**Which strain along [1-100] under uniaxial stress sets the volume per atom of Ti (hcp) to a given value**

For Ti (hcp), I searched for the strain along [1-100] under uniaxial stress that gives a volume per atom of 17.335 Å³ within 0.005 Å³, using PBE in SIESTA 5.4.2. There are no runs outside -1.5, -1, -0.5 and 0 %, so intermediate settings cannot be checked.

The initial calculation at 0 % gives 17.446 Å³. Current result: too high. Stretching a crystal usually gives it more volume, so the correction points one way, and -0.5 % is the next run. It gives 17.410 Å³. A straight line through the last two runs hits the target at about -1.54 %. The nearest available setting is -1.5 %, which gives 17.337 Å³. The target was 17.335 Å³, and this result is within the tolerance, which ends the search.